Calculations with SevenNet 0.13.0 at the SevenNet-0 level were used to find the pressure for which the lattice parameter a of Co4Si3Ge (R3) lies within 0.0070 Å of 6.1846 Å. Only a fixed set of settings could be run, namely 0, 4, 8 and 16 GPa.

My first calculation was made at 0 GPa and gave 6.3200 Å. It is known that pressure usually shortens the lattice parameters. Because the current value was too high, this pointed to 4 GPa as the next setting, and the run there gave 6.2793 Å. A linear estimate from the last two results puts the target near 13.3 GPa. I used the closest available setting, 16 GPa, which gave 6.1818 Å. This falls within the tolerance, and the search was complete.